### Tuning the volume per atom of CsPbBr3 (Pnma) through the share of Br replaced by Cl

We look for the share of Br replaced by Cl that brings the volume per atom of CsPbBr3 (Pnma) to 32.518 Å³ (tolerance 0.100 Å³), calculating with PBEsol in VASP. Calculations can be done at 0, 8.3, 66.7, 91.7 and 100 % and at no other setting.

At 91.7 %, the result is 32.831 Å³. That is too high. One run alone does not tell which way to go, so the next is at 66.7 %. It gives 34.009 Å³.

A linear estimate from the last two points puts the target near 98.3 %. We run the closest available setting, 100 %, and get 32.458 Å³. Good enough. The search is finished.